# Setting biaxial strain in the (001) plane for a target density in InB3N4 (P-43m)

Which biaxial strain in the (001) plane gives InB3N4 (P-43m) a density of 5.13 g/cm³? The tolerance is 0.01 g/cm³. Runs with PBE in VASP settle this. The permitted settings are -0.75, 0, +0.75 and +1.5 %. Runs at other settings are not possible.

The first run, at 0 %, gives 5.17 g/cm³. It is known that stretching a crystal usually lowers its density. The value reached so far is too high. The next run therefore uses +0.75 %. Its result is 5.12 g/cm³. This lies within the tolerance, and the search ends. A value of exactly 5.13 g/cm³ is expected near +0.600 %, by interpolation between the runs.